### Solution: choosing among crystals of space group I-42d that contain nitrogen by band gap

Using PBE in Quantum ESPRESSO, we calculate the band gap of 8 crystals of space group I-42d that contain nitrogen one by one until we find a band gap of 1.4 eV within 0.1 eV.

Earlier calculations give the volume per atom of each candidate, as listed in the table below.

| candidate | volume per atom (Å³) |
|---|---|
| Si2GeN4 | 10.4 |
| GaAlN2 | 11.2 |
| HfSi2N4 | 10.6 |
| Zr2SiN4 | 12.8 |
| Ti2SiN4 | 11.0 |
| Hf2SiN4 | 12.6 |
| Ge2SiN4 | 11.0 |
| MgSiN2 | 10.8 |

Among crystals of space group I-42d that contain nitrogen, a larger volume per atom has so far mostly gone with a smaller band gap. This guides the choice of the next candidate.

1. The first candidate is MgSiN2, and its band gap comes out as 3.5 eV.
2. The value exceeds the target, so Zr2SiN4, with a larger volume per atom of 12.8 Å³, comes next and gives 1.4 eV.

So this is the crystal we were looking for.